Here the question is at which biaxial strain in the (0001) plane the density of MgNi2Te3 (P6_322) comes to 7.139 g/cm³ (within 0.008 g/cm³). Calculations with HSE06 in the unnamed code provide the answer. Runs are available at -1.6, -0.8, 0, +0.8 and +1.6 % and at no other settings.

Beginning at 0 %, we find 7.061 g/cm³. The value so far is too low. Since stretching a crystal usually lowers its density, the next run moved to -0.8 %, which gave 7.101 g/cm³.

The linear estimate based on the last two runs is about -1.56 %. Running at -1.6 %, the nearest setting on offer, gives 7.139 g/cm³. This meets the target of 7.139 g/cm³ within the tolerance, which concludes the search.

The runs are gathered below, in the same order in which they were performed.

```
strain (%)  density (g/cm³)
0                     7.061
-0.8                  7.101
-1.6                  7.139
```